The goal was to identify which of 14 crystals of space group Fm-3m has an effective electron mass of 0.342 mₑ to within 0.020 mₑ. For this purpose, the effective electron mass was calculated with PBEsol in VASP, one candidate after another. The following table gives, for each candidate, the minimum direct gap known from earlier calculations.

```
candidate   minimum direct gap (eV)
Ca2AlSbO6                     2.685
K2SiF6                        7.463
ZnWPb2O6                      2.740
K3InF6                        5.360
Mg2ZrHfO6                     0.779
Mg2NbAlO6                     1.655
Ba2MgSO6                      1.511
K2NbBiO6                      0.492
Cs2RbAsBr6                    2.850
KPb2IO6                       2.281
ScPb2SbO6                     2.666
Cs2NaBiBr6                    3.203
Ca2OsH6                       2.634
BaCaZr2O6                     3.189
```

Among crystals of space group Fm-3m, earlier results indicate that a larger minimum direct gap is mostly accompanied by a larger effective electron mass. This relation was used to select the next candidate.

For the first candidate, Cs2NaBiBr6, we obtain an effective electron mass of 0.409 mₑ. As the value lies above the target, the search continued with ZnWPb2O6, which has a smaller minimum direct gap of 2.740 eV and gives 1.365 mₑ. The value for ZnWPb2O6 departs further from the target, against the expected trend, so the minimum direct gap evidently does not determine the outcome on its own. We nevertheless continued the search. As the value lies above the target, the search continued with K2NbBiO6, which has a smaller minimum direct gap of 0.492 eV and gives 0.251 mₑ. A straight line through the last two results puts the target at a minimum direct gap of about 0.676 eV. Of those left, Mg2ZrHfO6 comes nearest (0.779 eV), and it gives 0.237 mₑ. Unexpectedly in light of the rule of thumb, Mg2ZrHfO6 brings the value further from the target, implying that more than the minimum direct gap is involved. We then continued the search. As the value lies below the target, the search continued with Ba2MgSO6, which has a larger minimum direct gap of 1.511 eV and gives 0.351 mₑ. This crystal is therefore the one sought, and the search ended after five runs.